Which of 9 crystals of space group Pm-3m that contain bromine has a density of 3.11 g/cm³, within 0.20 g/cm³? We calculate the density one candidate at a time with PBEsol in VASP 6.6.1. Below, we list the mean atomic mass of each candidate, available before the search.

```json
[
  {"candidate": "Ag4IBr3", "mean atomic mass (u)": 100},
  {"candidate": "K4BrF3", "mean atomic mass (u)": 37},
  {"candidate": "K4H3Br", "mean atomic mass (u)": 30},
  {"candidate": "K3BrO", "mean atomic mass (u)": 43},
  {"candidate": "CsK3Br4", "mean atomic mass (u)": 71},
  {"candidate": "Li3BrO", "mean atomic mass (u)": 23},
  {"candidate": "Ag4Br3Cl", "mean atomic mass (u)": 88},
  {"candidate": "Na4BrF3", "mean atomic mass (u)": 29},
  {"candidate": "LiAg3Br4", "mean atomic mass (u)": 81}
]
```

Earlier results for crystals of space group Pm-3m that contain bromine show that those with a higher mean atomic mass mostly have a higher density, and this guides the choice.

Our first calculation, for Ag4Br3Cl, yields a density of 6.61 g/cm³. The result is too high, so we move to a crystal with a lower mean atomic mass: K4BrF3, with 37 u. It gives 2.49 g/cm³. By linear estimate from the last two results, the target lies near a mean atomic mass of 45 u. The closest remaining candidate, K3BrO at 43 u, gives 2.55 g/cm³. The last value lies below the target, so the next candidate needs a higher mean atomic mass. We choose CsK3Br4 (71 u), which gives 3.04 g/cm³. This crystal is the one the search looks for, so it ends here.